### Which biaxial strain in the (100) plane gives YBiSeO2 (Cmcm) the wanted minimum direct gap

The task is to find the biaxial strain in the (100) plane that brings the minimum direct gap of YBiSeO2 (Cmcm) to 1.847 eV within 0.010 eV. I use PBEsol in the unnamed code for each run. I can only carry out calculations at -1.2, 0, +1.2 and +2.4 % and at no other setting.

A first run at 0 % yields 1.951 eV.

Too high. I need a second run to see which way to move, and at −1.2 % I obtain 2.025 eV.

A linear estimate from the last two runs puts the target at about +1.7 %. I use the nearest setting, +1.2 %, and obtain 1.853 eV.

This satisfies the tolerance, so no further run is needed.